# Matching a set lattice parameter a across crystals with the cubic perovskite structure

This entry searches 10 crystals with the cubic perovskite structure for a lattice parameter a of 3.9574 Å. A deviation of 0.0100 Å is accepted. Each candidate is calculated in turn with LDA in SIESTA 5.4.2. Already known for all candidates is the mean atomic mass. It appears in the table.

| candidate | mean atomic mass (u) |
|---|---|
| MgSnO3 | 38.20 |
| BaNbO3 | 55.65 |
| RbZnF3 | 41.57 |
| SrSnO3 | 50.87 |
| SrGeO3 | 41.65 |
| SnPbO3 | 74.78 |
| RbAgF3 | 50.07 |
| CdTiO3 | 41.65 |
| NaTaO3 | 50.39 |
| PbZrO3 | 69.28 |

Earlier results for crystals with the cubic perovskite structure show a trend. Those with a higher mean atomic mass mostly have a larger lattice parameter a. This guides the choice of candidate.

The search starts with SrGeO3. The result is 3.7942 Å. The result falls short. Next comes BaNbO3, with a higher mean atomic mass of 55.65 u. The calculation gives 4.0521 Å. The last two results, joined by a straight line, suggest a mean atomic mass of about 50.51 u. Among those left, NaTaO3 (50.39 u) is closest, and it gives 3.9135 Å. The linear estimate from the last two results is a mean atomic mass of roughly 52.06 u. SrSnO3, with 50.87 u, is the closest of those left, and its result is 4.0431 Å. No match was found. For the wanted crystal, the mean atomic mass should lie between 50.39 u and 50.87 u. This follows from the results so far and from the rule that guided the search. No candidate left untried falls between these values. The result nearest to this range was that of NaTaO3, at 3.9135 Å.